## Screening sodium-doped crystals for a target change in volume per atom

The aim here is to find which of 10 sodium-doped crystals has a change in volume per atom of −0.64 % within 0.10 %, calculating the change in volume per atom with PBEsol in VASP for one candidate at a time. Previous calculations supply the distance to the site's neighbours for all candidates, listed in the table that follows.

```
candidate  crystal structure                      defect  mean distance to neighbours (Å)
KNi2Se2               I4/mmm  Na-doped, cell of 25 atoms                           3.5725
ZrTi2N3               I4/mmm  Na-doped, cell of 30 atoms                           2.2723
LiTaS2              P6_3/mmc  Na-doped, cell of 32 atoms                           2.6266
Ba5SrO6                 C2/m  Na-doped, cell of 24 atoms                           2.7854
Pb6Te5Se               P-3m1  Na-doped, cell of 36 atoms                           3.1574
LiNbO2              P6_3/mmc  Na-doped, cell of 32 atoms                           2.2015
ZrHfCN                   R3m  Na-doped, cell of 28 atoms                           2.3950
ZrTiMoSi6                 P2  Na-doped, cell of 36 atoms                           2.7294
MgFe2SnO6                 R3  Na-doped, cell of 40 atoms                           2.2647
Sr2TiTaO6             P4/mmm  Na-doped, cell of 40 atoms                           2.8434
```

Earlier results for sodium-doped crystals show that those with a larger distance to the site's neighbours mostly have a smaller change in volume per atom, and this guided the choice of candidates.

1. The search begins with Na-doped Pb6Te5Se, which gives a change in volume per atom of −0.99 %.
2. The value is too low, which points to a crystal with a smaller distance to the site's neighbours, and Na-doped Sr2TiTaO6, whose distance to the site's neighbours is 2.8434 Å, yields −0.64 %.

This is the crystal that was sought, and the search ends here.